Finding the biaxial strain in its plane that gives Sn4Te3SeS4 (single layer) a chosen film height

For Sn4Te3SeS4 (single layer), the film height depends on the biaxial strain in its plane. The search seeks a film height of 3.31 Å, within 0.01 Å. The calculations use GPAW 26.7.0 with PBEsol. The possible settings are 0, +1, +2 and +4 %. Values between them were not calculated.

A first calculation at +1 % yields 3.27 Å. The value is below the target. The direction is not yet known, so a second run follows at 0 %. The result is 3.31 Å. The value is within the tolerance of the target, so the search stopped.